Target band gap among crystals that contain yttrium

The search covers 9 crystals that contain yttrium and looks for a band gap of 4.20 eV within 0.20 eV. Each candidate is calculated in turn with PBE in the unnamed plane-wave code.

The formation energy of every candidate is known from earlier calculations and is listed below.

```json
[
  {"candidate": "Y2O3 (Ia-3)", "formation energy (eV/atom)": -3.5774},
  {"candidate": "LiYZr2O6 (Amm2)", "formation energy (eV/atom)": -3.0778},
  {"candidate": "LuYSc2O6 (P4/mmm)", "formation energy (eV/atom)": -2.9754},
  {"candidate": "LaYTa2S8 (Cm)", "formation energy (eV/atom)": -1.3048},
  {"candidate": "Y3InN4 (R-3m)", "formation energy (eV/atom)": -1.1940},
  {"candidate": "Y4Ti3NiO12 (P-1)", "formation energy (eV/atom)": -3.0465},
  {"candidate": "Y2TiNiO6 (P2_1/c)", "formation energy (eV/atom)": -2.8585},
  {"candidate": "LuYTa2O8 (P2)", "formation energy (eV/atom)": -3.2340},
  {"candidate": "YAlO3 (cubic perovskite)", "formation energy (eV/atom)": -3.1671}
]
```

Among crystals that contain yttrium, earlier results show that a higher formation energy mostly goes with a smaller band gap. This guides the choice of candidates. The first candidate is Y2TiNiO6, with a band gap of 1.22 eV. Next, with a lower formation energy: Y2O3 (−3.5774 eV/atom), giving 4.14 eV. The crystal therefore meets the target 4.20 eV, which completes the search.